**Reaching a wanted volume per atom in Mg4ZnHgAs4 (P3m1): a scan of the strain along [0001] under uniaxial stress**

Using PBEsol in VASP 6.6.1, we search for the strain along [0001] under uniaxial stress that gives Mg4ZnHgAs4 (P3m1) a volume per atom of 20.157 Å³, within 0.020 Å³. At settings other than -4.5, -3, -1.5 and 0 %, no runs could be done.

At 0 %, the first calculation gives 20.631 Å³. Up to this point the value was too high. It is known that stretching a crystal usually gives it more volume, so the search moved to −3 % and obtained 20.308 Å³.

A linear estimate from the last two runs puts the target at about −4.4 %, so the next run is at −4.5 %, the nearest setting available. It gives 20.163 Å³. This meets the target within the tolerance, which ended the search.